Aim: among 14 crystals of space group R3m that contain tin, find one with a mean nearest-neighbour distance of 2.6049 Å, within 0.0400 Å. Candidates are calculated one by one with PET-OMat-S in UPET 0.3.1. The mean atomic mass of each candidate is already known and is listed below.

\begin{tabular}{lr}
\hline
candidate & mean atomic mass (u) \\
\hline
ZrHfNi2Sn2 & 104.09 \\
Ge3Sn3C2 & 74.76 \\
SnC4 & 33.35 \\
Al4SnC2 & 35.81 \\
CdSnSeS & 85.54 \\
Li2MgGe2Sn & 50.36 \\
Zr2Si3Sn2C3 & 54.02 \\
Sn2Pb3Te4Se & 144.84 \\
HfGeSnC & 95.46 \\
Si4Ge3SnC8 & 34.06 \\
Li4NiHg2Sn & 75.79 \\
Mg4SnTeSe4 & 65.94 \\
Si2Sn3 & 82.46 \\
Si4Ge2SnC3 & 41.23 \\
\hline
\end{tabular}

Among crystals of space group R3m that contain tin, a higher mean atomic mass has mostly gone with a larger mean nearest-neighbour distance in earlier results. The search uses this as a guide, within crystals of space group R3m that contain tin.

The search starts with Si4Ge3SnC8, whose mean nearest-neighbour distance comes out at 1.9250 Å. Too low. The next candidate should have a higher mean atomic mass, so CdSnSeS (85.54 u) is tried. It gives 2.8425 Å. Linear estimate from the last two results: a mean atomic mass of about 72.21 u. The closest remaining candidate is Ge3Sn3C2, at 74.76 u. It gives 2.2847 Å. Joining the last two points with a straight line gives a mean atomic mass near 80.95 u. Si2Sn3, with 82.46 u, is nearest among the rest and gives 2.6184 Å. This crystal is the one sought. The search is complete after four runs.